The question considered here is the strain along [010] under uniaxial stress at which CdSiGeSnO7 (P1) attains a transverse strain of 0.9 %, with a tolerance of 0.1 %. Calculations with PET-OMAD-S, carried out in UPET, are used to answer it. Calculations are available only at -2.4, -1.2, +1.2 and +2.4 %.

A first calculation at +2.4 % yields -0.9 %. So far the result is too low. It is known that a crystal that is stretched in one direction usually shrinks across it. The search therefore moves to -1.2 %, and the result there is 0.4 %. The last two results, joined by a straight line, point to about -2.6 %. The nearest available setting is used, at -2.4 %, and gives 0.9 %. This is within the tolerance of the target, and the search ends here.

The runs described above are listed below in the order in which they were carried out.

```json
[
  {"strain (%)": 2.4, "transverse strain (%)": -0.9},
  {"strain (%)": -1.2, "transverse strain (%)": 0.4},
  {"strain (%)": -2.4, "transverse strain (%)": 0.9}
]
```